We want the pressure at which CaZn2Sb2 (P-3m1) has a lattice parameter c of 7.44 Å, give or take 0.01 Å, and find it with r2SCAN in VASP. We can run calculations at 0, 0.5, 1 and 1.5 GPa and at no other settings.

At 0 GPa, the first value obtained is 7.47 Å. So far the result is too high, and we know that pressure usually shortens the lattice parameters. That points to 1 GPa as the next setting. It gives 7.41 Å. The linear estimate based on the last two results is about 0.50 GPa, so the next run is at 0.5 GPa, the nearest available setting. It gives 7.44 Å. The result lies within the tolerance, which ends the search after three runs.